We want to find the biaxial strain in the (111) plane at which Si (diamond) has an in-plane stress of -2.007 GPa, within 0.400 GPa. To find it, we use calculations with EDIP, carried out in LAMMPS 22 Jul 2025. Calculations are available only at the following settings: -2, -1, +1 and +2 %.

At -2 %, the first calculation gives -4.625 GPa.

The value so far is too low. Since more stretching needs more tensile stress, the next setting should lie on the side this indicates, so we try -1 %. It gives -2.266 GPa. This lies close enough to the target, and we stop here.